This search asks which of 12 crystals of three elements has a minimum direct gap of 0.96 eV to within 0.07 eV. Candidates are calculated one by one with r2SCAN, using the unnamed code. Structure relaxation had been done separately, with rVV10. Each candidate's mean atomic mass is available in advance, as listed below.

```
candidate        mean atomic mass (u)
GeBi2Te4 (R3m)                 143.00
CdSn5O6 (Cmm2)                  66.83
ZnGeO2 (P4/nmm)                 42.50
GeSn3O4 (P4mm)                  61.59
Ga2PI (P3m1)                    74.33
W2Te3Se (P3m1)                 138.24
GeSnO2 (P4/nmm)                 55.83
B2PN (P-6m2)                    16.65
CdSnO2 (P4/nmm)                 65.78
CdSn5S6 (Cmm2)                  74.86
GaSBr (Pmmn)                    60.56
Ge3Sn5O8 (Cm)                   58.71
```

Earlier results for crystals of three elements show that those with a higher mean atomic mass mostly have a smaller minimum direct gap. This guides the choice of candidates.

1. For CdSn5S6, the first candidate, the minimum direct gap is 0.60 eV.
2. Since the value is too low, we move to Ge3Sn5O8, which has a lower mean atomic mass (58.71 u). The result is 1.85 eV.
3. From the last two results, a linear estimate suggests a mean atomic mass of about 70.21 u. We take CdSn5O6, the nearest remaining crystal at 66.83 u, and get 0.97 eV.

This crystal is the one we were looking for.